The question is at which pressure the mean nearest-neighbour distance of Bi (P4/nmm) reaches 3.2762 Å, within 0.0040 Å. Calculations with PBE in VASP answer it. Runs are possible only at the following settings: 0, 1.5, 3 and 4.5 GPa.

The first setting is 1.5 GPa. It yields 3.2483 Å.
The current value is too low. It is known that pressure usually brings the atoms closer together. The next setting is chosen on that basis. The run uses 0 GPa. It gives 3.2764 Å.
This value is within the tolerance around the target of 3.2762 Å. The search is complete after two runs.